Calculations with MACE-MPA-0 in MACE are used to find the biaxial strain in the (0001) plane for which TiCo6Mo (P-6m2) attains a mean nearest-neighbour distance of 2.465 Å, to within 0.004 Å. The settings considered here are restricted to -2.4, -1.2, 0, +1.2 and +2.4 %.

The search is begun at -2.4 %, where 2.438 Å is found.

It is known that stretching a crystal usually moves its atoms apart. With the current value too low, the calculation was therefore repeated at 0 %, which yielded 2.493 Å.

From a straight line through the two most recent results, the target is expected at about -1.2 %. The run is made at -1.2 %, the nearest available setting, and gives 2.465 Å.

The target is thus reached within the tolerance, and the search was completed after three runs.

The calculations are summarised below in the order of their execution.

```
strain (%)	mean nearest-neighbour distance (Å)
-2.4	2.438
0	2.493
-1.2	2.465
```